**Going through crystals of space group Pm to match a band gap**

We're looking through 14 crystals of space group Pm for a band gap of 0.76 eV, with a tolerance of 0.08 eV. The band gap of each candidate is calculated with HSE06 in VASP as we go. These calculations start from structures relaxed earlier with another method, namely r2SCAN.

Here is the mean atomic mass of each candidate, which is already known:

```
candidate     mean atomic mass (u)
AlBSbAs                      58.62
Ga2In3Tl3C6                  83.51
InGeSnSb3Te8                120.87
GaGeSnSb3Te8                117.65
Si4Ge11Sn                    64.37
Si7Ge                        33.65
Cd5TeSe3S                    95.86
ScIn3N4                      55.68
GaInAsP                      72.61
Si5Ge11                      58.71
Al2GaInSb3As                 84.84
Al3GaC3                      26.67
Ga2InBAs4                    70.60
Si3CN4                       19.04
```

Earlier results for crystals of space group Pm show that those with a higher mean atomic mass mostly have a smaller band gap, so we use that to choose.

Our first calculation is for InGeSnSb3Te8, which comes to 0.00 eV. This undershoots. The search turns to Al2GaInSb3As, whose mean atomic mass is lower at 84.84 u. The result is 0.72 eV. This is the crystal that meets 0.76 eV, and we stop.